Using WC in GPAW, we calculate the band gap of 11 crystals that contain scandium one at a time until one reaches 0.8 eV, within 0.1 eV. The calculations use crystal structures that had already been relaxed with another method, PBEsol.

The table below gives the mean atomic mass of each candidate, which is already known.

<table>
<tr><th>candidate</th><th>mean atomic mass (u)</th></tr>
<tr><td>YScNb2O8 (P2)</td><td>37.31</td></tr>
<tr><td>LaYScTl9 (P3m1)</td><td>176.02</td></tr>
<tr><td>MgSc4ZnS8 (F-43m)</td><td>37.57</td></tr>
<tr><td>ScZnAlSnN4 (Pm)</td><td>39.01</td></tr>
<tr><td>ScCdSbS (R3m)</td><td>77.80</td></tr>
<tr><td>MgSc (CsCl type)</td><td>34.63</td></tr>
<tr><td>ScAlO3 (P6_3/mmc)</td><td>23.99</td></tr>
<tr><td>ScHfFe4 (F-43m)</td><td>74.47</td></tr>
<tr><td>ScGa3O6 (R3)</td><td>35.01</td></tr>
<tr><td>ScGaCu2O4 (P-3m1)</td><td>38.22</td></tr>
<tr><td>ScInN2 (P4/mmm)</td><td>46.95</td></tr>
</table>

Earlier results for crystals that contain scandium show that those with a higher mean atomic mass mostly have a smaller band gap, and we use this to guide the choice of the next candidate.

Beginning with ScCdSbS, we find a band gap of 0.3 eV.

Since the result is below the target, we turn to a crystal with a lower mean atomic mass, namely ScHfFe4 (74.47 u). It gives 0.0 eV.

This goes against the rule of thumb, since ScHfFe4 lands further from the target. Other things than the mean atomic mass matter too, and the search carries on. Since the result is below the target, we turn to a crystal with a lower mean atomic mass, namely ScInN2 (46.95 u). It gives 0.6 eV.

On a straight line through the last two points, the target corresponds to a mean atomic mass of about 37.78 u. We therefore take MgSc4ZnS8, whose mean atomic mass of 37.57 u is the closest left, and obtain 0.9 eV.

The search is thus finished after four runs, since this crystal is the one we set out to find.